Which biaxial strain in the (010) plane gives SiGeSn2O8 (Cmmm) the band gap I want

Goal: a band gap of 2.60 eV for SiGeSn2O8 (Cmmm), within 0.02 eV, by adjusting the biaxial strain in the (010) plane. Calculations: LAK, VASP 6.6.1. The crystal structures were relaxed with PBEsol before these calculations. I have -1.5, -1, -0.5 and 0 % to choose from when setting up runs, and nothing in between.

Starting at 0 %, I get 2.47 eV. The next run uses -1 % and gives 2.76 eV. I chose it because the first run, made at the extreme setting, gave a result that was too low, so only settings on one side were left. By a straight line through the two latest results the target lies at about -0.45 %. At -0.5 %, the closest available, I get 2.61 eV. This lies within the tolerance, which ends the search after three runs.